This search runs through 10 crystals that contain tin one at a time, calculating the volume per atom with LDA in CP2K, until one gives 20.8 Å³ within 0.7 Å³. Candidates, with their mean atomic mass as already known:

```
candidate   structure  mean atomic mass (u)
Ag3Sn           P-3m1                 110.6
CsRbSnI6        F-43m                 122.1
GeSnC3            R3m                  45.5
Mg2SnO4        spinel                  33.0
In2AgSn2       I4/mmm                 115.0
Si5SnC2            Cm                  35.4
LaSnPb2        P4/mmm                 168.0
Cs2GeSnCl6     P4/mmm                  67.0
SnPb3S4        P4/mmm                 108.6
Cu2ZnSnSe4      I-42m                  78.4
```

The search is guided by earlier results for crystals that contain tin, in which a higher mean atomic mass mostly came with a larger volume per atom. The search starts with CsRbSnI6, which gives 40.3 Å³. The result exceeds the target. Next comes Mg2SnO4, whose mean atomic mass is lower at 33.0 u. Result: 11.0 Å³. The last two results define a straight line that reaches the target at a mean atomic mass of about 62.8 u. The next candidate, Cs2GeSnCl6 (67.0 u), gives 29.5 Å³. A straight line through the last two results puts the target at a mean atomic mass of about 51.0 u. Of the remaining candidates, GeSnC3 comes nearest (45.5 u) and gives 12.0 Å³. Total: four runs. Expected mean atomic mass of the wanted crystal, from the data and the guiding rule: 45.5 u to 67.0 u. No untried candidate lies within these bounds, so the search closes here. The closest result was that of Cs2GeSnCl6, with 29.5 Å³.